Search among crystals of space group C2 for a target mean nearest-neighbour distance

For 11 crystals of space group C2, the question is which one has a mean nearest-neighbour distance of 2.327 Å within 0.030 Å. Runs use r2SCAN with the unnamed plane-wave code, one crystal at a time. Candidates listed with their known mean atomic mass:

```
candidate     mean atomic mass (u)
V2MnCdO7                        35
Na2Al2SeS3                      34
Si5C7                           19
Si3Ge3N8                        30
AuSnAs                         130
HfTiSi3Ge                       64
AlAgSiTe2Se2                    82
Ga2Cu2SeS3                      55
Cu3Si2GeP6                      42
Li2Nb2N3F3                      30
Ge4Se7S                         73
```

Earlier results for crystals of space group C2 show that those with a higher mean atomic mass mostly have a larger mean nearest-neighbour distance. This trend guides the choice of candidates, and it applies only to crystals of space group C2.

Si3Ge3N8 comes first and gives 1.760 Å. This is too low, so a crystal with a higher mean atomic mass is next: AlAgSiTe2Se2, with 82 u. It gives 2.444 Å. The last two results, joined by a straight line, point to a mean atomic mass of about 73 u. Of the remaining crystals, Ge4Se7S (73 u) is nearest, with 2.337 Å. Ge4Se7S meets the target with 2.337 Å, after three runs.